# Finding the thickness of a film with (11-20) faces that gives NbN (WC type) the work function I want

The question is at which thickness of a film with (11-20) faces the work function of NbN (WC type) reaches 4.10 eV, within 0.01 eV, and PBEsol calculations in CP2K 2026.2 are used to find it. Runs are only possible at 4.4, 5.9, 7.4 and 8.9 Å, so the answer has to come from one of those settings.

The search begins at 8.9 Å, which gives 4.15 eV.

The first run used the setting at the very end of the range, and its result was too high, so the search continued with the settings on the only side left, beginning with 7.4 Å. It gave 4.14 eV.

The last step went the right way but not far enough, so the next run is further on at 5.9 Å, giving 4.10 eV.

The result is within the tolerance, which ends the search after three runs.